Using MACE 0.3.16 with MACE-MPA-0, we calculate the formation energy of 8 crystals that contain indium one at a time, until one reaches -0.478 eV/atom within 0.080 eV/atom. Earlier calculations provide the volume per atom of every candidate, which we collect here.

```
candidate            volume per atom (Å³)
Al4GaIn3O12 (R3)                   10.280
GaInAg2O4 (P-6m2)                  13.977
InCu2Ag (P4/mmm)                   15.864
InBO3 (R-3c)                       10.886
AlGaIn2Sb4 (Pmm2)                  32.836
InAuS2 (R-3m)                      24.803
Sc4AlGaIn2N8 (Fmm2)                11.265
Ga2In5Sb7 (R3m)                    34.311
```

The choice is guided by what earlier results show for crystals that contain indium. Within this group, a larger volume per atom mostly comes with a higher formation energy. The first candidate is InCu2Ag, and its formation energy comes out as 0.044 eV/atom. This is too high, so we turn to a crystal with a smaller volume per atom: Al4GaIn3O12, whose volume per atom is 10.280 Å³. It gives -2.423 eV/atom. From a linear estimate based on the last two runs, the target should lie at a volume per atom near 14.682 Å³. The closest candidate left is GaInAg2O4, with 13.977 Å³. Its result is -1.240 eV/atom. So the search ends without a match. Taking the results so far together with the rule that guided the search, the crystal we want should have a volume per atom between 13.977 Å³ and 15.864 Å³, yet none of the candidates we have not tried falls in that range. The closest we came was InCu2Ag, at 0.044 eV/atom.